Finding the biaxial strain in the (001) plane at which LiHf2BiO6 (C2/m) reaches a target in-plane stress

At which biaxial strain in the (001) plane the in-plane stress of LiHf2BiO6 (C2/m) comes to −1.528 GPa, within 0.200 GPa, is settled here by calculations with PBE in VASP. Within this work, runs are possible at -1.6, -0.8, +0.8 and +1.6 % and at no other settings.

At +0.8 %, the first run yields 1.084 GPa. It is known that more stretching needs more tensile stress. With the present value too high, the next run therefore uses −1.6 %, which yields −2.250 GPa. According to a linear estimate from the last two runs, the target lies near −1.08 %. The closest available setting, −0.8 %, gives −1.114 GPa. Between the neighbouring settings −1.6 % and −0.8 %, the results bracket the target of −1.528 GPa without either falling inside the tolerance. The search therefore finds no suitable setting. Closest is −0.8 %, which gives −1.114 GPa, and a straight line between the two results meets the target at about −1.09 %.